# On the choice of pressure that gives NaLiICl (R3m) a desired lattice parameter c

For NaLiICl (R3m), the aim is to find the pressure at which the lattice parameter c comes to 20.22 Å within 0.03 Å. Calculations with PBE, carried out in Quantum ESPRESSO, settle the matter. The calculations, however, can be carried out only at the settings 0, 0.5, 1 and 2 GPa, and the answer must therefore be sought among these values.

The search opens with a run at 0 GPa, which gives 20.43 Å. It is known that pressure usually shortens the lattice parameters. With the current value too high, this fixes the side on which the search must continue, and the run with 1 GPa returned 20.14 Å. The last two runs, joined by a straight line, suggest that the target is reached at about 0.72 GPa. We therefore take 0.5 GPa, the nearest setting, and obtain 20.28 Å. Between 0.5 GPa and 1 GPa there is no further setting to try, and neither of them brings the result within the tolerance of the target. The closest approach is that of 0.5 GPa, which gives 20.28 Å. If the result varied linearly between the two, it would reach 20.22 Å at about 0.71 GPa.